At which pressure does the density of FeCoAgPb (F-43m) come to 10.70 g/cm³, within 0.05 g/cm³? This is answered with calculations in LAMMPS 22 Jul 2025, using EAM. The only settings that can be computed are 0, 3, 6 and 12 GPa.

The search starts at 0 GPa. The result is 10.43 g/cm³.

The last value was too low. It is known that pressure raises the density. We therefore try 3 GPa. With this setting the result is 10.69 g/cm³.

That meets the target of 10.70 g/cm³. No further runs are needed.